Target surface energy within films with (11-20) faces that contain arsenic

Among 11 films with (11-20) faces that contain arsenic, one with a surface energy of 0.609 J/m² is sought. The tolerance is 0.020 J/m². Calculations run one by one with GPAW and LDA.

The table below lists one value per candidate. That value is the mean nearest-neighbour distance, taken from earlier calculations.

```
candidate,crystal structure,film,mean nearest-neighbour distance (Å)
CaBe2As2(11-20),P-3m1,5.7 Å,2.3372
GaAlAs2(11-20),R3m,10.0 Å,2.4246
GaBSbAs(11-20),R3m,7.6 Å,2.1698
B2SbAs(11-20),R3m,7.0 Å,2.0643
AlAs(11-20),wurtzite,18.0 Å,2.4229
GaInSbAs(11-20),R3m,8.5 Å,2.5409
AlGaSbAs(11-20),P3m1,4.1 Å,2.4334
AlInAsP(11-20),R3m,4.0 Å,2.3706
InAs(11-20),wurtzite,6.4 Å,2.5929
Ga2AsP(11-20),R3m,7.8 Å,2.3567
Zn2AsBr(11-20),R3m,4.1 Å,2.3365
```

This search draws on earlier results for films with (11-20) faces that contain arsenic. In those, the surface energy was mostly lower when the mean nearest-neighbour distance was larger. The next candidate is chosen accordingly.

Candidate one is GaBSbAs(11-20). The calculated value is 0.886 J/m².

The target is lower. Hence CaBe2As2(11-20) is tried, whose mean nearest-neighbour distance is larger at 2.3372 Å. Its value is 0.926 J/m².

The result for CaBe2As2(11-20) moved away from the target. This runs against the rule of thumb. So the mean nearest-neighbour distance is not all that counts. The search goes on. A larger mean nearest-neighbour distance should bring the value down. So we try GaInSbAs(11-20), at 2.5409 Å. The result is 0.477 J/m².

The last two results, joined by a straight line, suggest a mean nearest-neighbour distance of about 2.4810 Å. Among those left, AlGaSbAs(11-20) (2.4334 Å) is closest, and it gives 0.597 J/m².

This crystal is the one that was looked for.